Which of these 15 crystals that contain silver has a maximum zone-centre phonon frequency without LO shift of 453 cm⁻¹, give or take 20 cm⁻¹? We go through them one by one, computing the maximum zone-centre phonon frequency without LO shift with PBE in Quantum ESPRESSO 7.5. The earlier calculations give us the mean nearest-neighbour distance of every candidate, as the table shows:

```json
[
  {"candidate": "CsAgF2", "structure": "P4/mmm", "mean nearest-neighbour distance (Å)": 2.780},
  {"candidate": "Cs2AgSbCl6", "structure": "Fm-3m", "mean nearest-neighbour distance (Å)": 2.916},
  {"candidate": "Ag2HBr", "structure": "P4/nmm", "mean nearest-neighbour distance (Å)": 2.048},
  {"candidate": "Sc2AgSn", "structure": "F-43m", "mean nearest-neighbour distance (Å)": 3.052},
  {"candidate": "LiAgF2", "structure": "P3m1", "mean nearest-neighbour distance (Å)": 1.955},
  {"candidate": "ZnAg3", "structure": "Cmmm", "mean nearest-neighbour distance (Å)": 2.881},
  {"candidate": "InAg3", "structure": "Cu3Au type", "mean nearest-neighbour distance (Å)": 2.996},
  {"candidate": "Ga3Ag2", "structure": "P-3m1", "mean nearest-neighbour distance (Å)": 2.701},
  {"candidate": "ScAgF4", "structure": "R-3m", "mean nearest-neighbour distance (Å)": 2.174},
  {"candidate": "InAgO2", "structure": "R-3m", "mean nearest-neighbour distance (Å)": 2.129},
  {"candidate": "AgHgO", "structure": "half-Heusler", "mean nearest-neighbour distance (Å)": 2.561},
  {"candidate": "Ag2SiF6", "structure": "Fm-3m", "mean nearest-neighbour distance (Å)": 1.959},
  {"candidate": "Cs2ScAgCl6", "structure": "Fm-3m", "mean nearest-neighbour distance (Å)": 2.786},
  {"candidate": "Ag3I2Br", "structure": "P-6m2", "mean nearest-neighbour distance (Å)": 3.020},
  {"candidate": "MgAgF3", "structure": "cubic perovskite", "mean nearest-neighbour distance (Å)": 2.158}
]
```

Among earlier results for crystals that contain silver, those with a larger mean nearest-neighbour distance mostly have a lower maximum zone-centre phonon frequency without LO shift, so that is what guides the choice here.

Our first pick is Cs2ScAgCl6. It comes out at 278 cm⁻¹. The value is too low. The next choice is therefore AgHgO, which has a smaller mean nearest-neighbour distance of 2.561 Å, and its result is 118 cm⁻¹. The result for AgHgO moved away from the target, against the rule of thumb, so the mean nearest-neighbour distance isn't the whole story. Still, the search goes on. Since that is too low, MgAgF3, with a smaller mean nearest-neighbour distance of 2.158 Å, is next. Result: 486 cm⁻¹. Following a straight line through the last two results lands at a mean nearest-neighbour distance near 2.194 Å. ScAgF4, at 2.174 Å, is the nearest remaining match, and it gives 442 cm⁻¹. That matches the target of 453 cm⁻¹, so this is the crystal the search was after.